Using MACE-MPA-0 in MACE, I searched for the biaxial strain in the (001) plane at which Ge (diamond) has a strain normal to the plane of -0.73 %, within 0.10 %. As for the grid, it covers -1.5, -0.75, +0.75 and +1.5 % and nothing in between, since no other settings could be run.

The first run, at -1.5 %, gives 1.45 %. The value so far is too high. Since a crystal that is stretched in a plane usually gets thinner across it, the next setting to try is -0.75 %, which gave 0.72 %. Drawing a straight line through the last two points puts the target near +0.74 %. At +0.75 %, the closest setting available, the result is -0.71 %. That matches -0.73 % within tolerance, so the search is done.